This search aimed to find the share of In replaced by Ga that brings the lattice parameter a of InCuSeS (P3m1) to 4.013 Å, within 0.007 Å. All runs used PET-MAD-S 1.6 in UPET. The possible settings were 0, 33.3, 66.7 and 100 %, and runs were restricted to these.

The search began at 66.7 %. The result was 3.920 Å.

Because the value was too low and one run gave no direction, we made a second run at 100 %. It came out at 3.875 Å.

The last step went the wrong way, so the next run was at 0 %, on the other side. It gave 4.018 Å.

The value was within the tolerance, so we stopped after three runs.